### Screening of crystals with the antifluorite structure for a chosen density

Among 10 crystals with the antifluorite structure, we search for one with a density of 2.549 g/cm³ within 0.200 g/cm³. Candidates are computed one by one using MACE-MPA-0 in MACE.

Known values of mean atomic mass for all candidates are given in the following table.

\begin{tabular}{lr}
\hline
candidate & mean atomic mass (u) \\
\hline
Ni2Si & 48.5 \\
Al2Pt & 83.0 \\
Al2Ni & 37.6 \\
Li2Se & 31.0 \\
Mg2C & 20.2 \\
Na2S & 26.0 \\
Mg2Ge & 40.4 \\
Ti2Ni & 51.5 \\
Ti2Pt & 96.9 \\
Li2Te & 47.2 \\
\hline
\end{tabular}

Within crystals with the antifluorite structure, previous results link a higher mean atomic mass mostly to a higher density. The next candidate is chosen with this in mind. First in line is Al2Ni, with a density of 4.103 g/cm³. Since the value is too high, Mg2C is tried next, having a lower mean atomic mass of 20.2 u. It yields 2.478 g/cm³. Matching the target of 2.549 g/cm³, this crystal is the one sought, found after two runs.